For NbCoRu (Imma), we look for the biaxial strain in the (100) plane at which the density of states near the Fermi level comes to 1.321 states/eV per atom within 0.004 states/eV per atom. All runs use PBEsol and are done in the unnamed plane-wave code. Runs can be done at -2, -1, 0, +1 and +2 %, but not at any setting in between or beyond.

Our starting point is 0 %, which gives 1.349 states/eV per atom. Since the result is too high and the direction is not yet known, we make a second run at +1 %. The result is 1.377 states/eV per atom. A linear estimate from the last two runs points to about -1.0 %. We use -1 %, the nearest setting we can run, and obtain 1.329 states/eV per atom. The direction was right, but the step fell short. Continuing to -2 % gives 1.319 states/eV per atom. This lies within the tolerance, and we stop here after four runs.